Which of 15 crystals that contain arsenic has a Young's modulus of 35 GPa within 2 GPa? Young's modulus is calculated one candidate at a time with PET-MAD-S 1.6+D3(BJ) in UPET 0.3.1.

Below are the mean nearest-neighbour distances of all candidates, as calculated earlier.

| candidate | mean nearest-neighbour distance (Å) |
|---|---|
| Al3Ga3Sb3As2P (P31m) | 2.47 |
| In3AsP2 (Cm) | 2.56 |
| AlGa4Sb3AsP (Cm) | 2.49 |
| BiAs3Te5Se (Cm) | 2.73 |
| Ba6BiAsN2 (Fm-3m) | 2.93 |
| Al2Ga8Sb6AsP3 (P1) | 2.48 |
| GaInAs2 (P-4m2) | 2.51 |
| Ga5SbAs2P2 (R3m) | 2.41 |
| In5SbAs4 (I-4m2) | 2.65 |
| AlInAsP (Pmm2) | 2.44 |
| LiWAsO6 (Imma) | 1.90 |
| Al3InSbAsP2 (Pmm2) | 2.45 |
| Al4GaAs5 (Imm2) | 2.45 |
| Al4SbAs2P (Cm) | 2.43 |
| MoAsBr (R3m) | 2.56 |

Previous results for crystals that contain arsenic mostly pair a larger mean nearest-neighbour distance with a lower Young's modulus, and candidates are chosen accordingly.

Candidate 1 is Al4SbAs2P, with a Young's modulus of 95 GPa.

The result is too high, which points to a larger mean nearest-neighbour distance. The next candidate is therefore In5SbAs4, with a mean nearest-neighbour distance of 2.65 Å, and it gives 61 GPa.

A straight line through the last two results gives a mean nearest-neighbour distance of about 2.82 Å. The nearest candidate left, BiAs3Te5Se with 2.73 Å, gives 35 GPa.

Match found after three runs: this crystal meets 35 GPa within tolerance.